The aim is the biaxial strain in the (100) plane that brings the minimum direct gap of GaCuSeS (Cc) to 0.430 eV, within 0.010 eV. Calculations with PBE in GPAW answer this. Computations were restricted to -2.4, -1.2, 0, +1.2 and +2.4 %.

The calculation at -1.2 % comes first and gives 0.377 eV. This falls short of the target, and a single point does not show which way to move. A run at 0 % gives 0.303 eV. From a straight line through the last two results, the target lies at about -2.1 %. We run at -2.4 %, the nearest setting available, and obtain 0.434 eV. The target of 0.430 eV is thus met within tolerance, after three runs.